# Search among crystals of space group I4mm for a target bulk modulus

Question: which of 11 crystals of space group I4mm has a bulk modulus of 85.66 GPa, within 6.00 GPa? The bulk modulus is calculated with PET-OMat-S in UPET 0.3.1, one candidate at a time. Earlier calculations give the mean nearest-neighbour distance of each candidate:

| candidate | mean nearest-neighbour distance (Å) |
|---|---|
| Li4Zr3Ti | 3.0044 |
| BaAl3Cu | 2.7579 |
| CoCu3Ag | 2.5463 |
| CoIrRuSi6 | 2.3865 |
| Co3Ni2Pd2 | 2.5106 |
| MgRhGe3 | 2.5853 |
| CoPdRuSi6 | 2.3761 |
| BaNi2AsP | 2.4996 |
| La4Al12CuAgAu2 | 2.6590 |
| Sr4H4BrCl3 | 2.7100 |
| Ta4Cr3RuN4 | 2.1054 |

For crystals of space group I4mm, earlier results indicate that the bulk modulus is mostly lower where the mean nearest-neighbour distance is larger. The search uses this to decide which candidate to try.

Starting with CoIrRuSi6 gives a bulk modulus of 161.93 GPa.

This is too high. The next candidate is MgRhGe3, whose mean nearest-neighbour distance is larger, at 2.5853 Å. It gives 82.41 GPa.

This is the one that was looked for, with the target of 85.66 GPa met.